### Finding the pressure that gives Zr3HfN4 (P-3m1) a chosen volume per atom

For Zr3HfN4 (P-3m1), the question is which pressure brings the volume per atom to 11.592 Å³ within 0.020 Å³. Calculations with PBEsol in SIESTA were used to find out. Only a fixed set of settings was available for the calculations, namely 0, 4, 8 and 12 GPa, so the answer has to be one of these.

A first run was made at 0 GPa, and the result is 11.761 Å³. It is known that pressure lowers the volume per atom. As the result up to this point was too high, this pointed towards 8 GPa, which gave 11.432 Å³.

A linear estimate from the last two runs puts the target at roughly 4.1 GPa, so the next run was at 4 GPa, the closest setting available. It gives 11.590 Å³. As this falls within the tolerance, no further runs were needed.